To find the biaxial strain in the (0001) plane that brings the mean nearest-neighbour distance of AlGa2In2As5 (R3m) to 2.5152 Å (within 0.0010 Å), I ran a series of PBEsol calculations in VASP. Runs are only possible at 0, +1, +2 and +3 %, so I'll stick to those.

At 0 % the first calculation gives 2.4991 Å.

So far the value is too low. We know that stretching a crystal usually moves its atoms apart, so the next setting I tried was +1 %. It gave 2.5053 Å.

From a linear estimate on the last two runs, the target should be at about +2.6 %. I went with +3 %, the nearest option, and it gives 2.5184 Å.

The target lies between the results at +1 % and +3 %, so I tried +2 %, which is in between. It gives 2.5119 Å.

Neither +2 % nor +3 % is within the tolerance, although 2.5152 Å lies between their results and there is no setting in between. +3 % is the closest, giving 2.5184 Å. Linear interpolation gives about +2.5 % for the target.